The question addressed here is which biaxial strain in the (100) plane brings the volume per atom of Ni2Pt2Si3Ge (Pm) to 14.079 Å³, to within 0.030 Å³, and it is answered by a series of MACE-MPA-0 calculations with MACE. Runs are available at -2, -1, 0, +1 and +2 % and at no other setting.

At +1 %, the starting point of the search, the result is 14.247 Å³.

As the current result is too high and stretching a crystal usually gives it more volume, the search continues on the side this indicates, with -1 %. That run gives 13.958 Å³.

Drawing a straight line through the two most recent results, we estimate that the target is reached near -0.2 %. We therefore run at 0 %, the closest available setting, and obtain 14.096 Å³.

Since this falls inside the tolerance, the search ends, after three runs in total.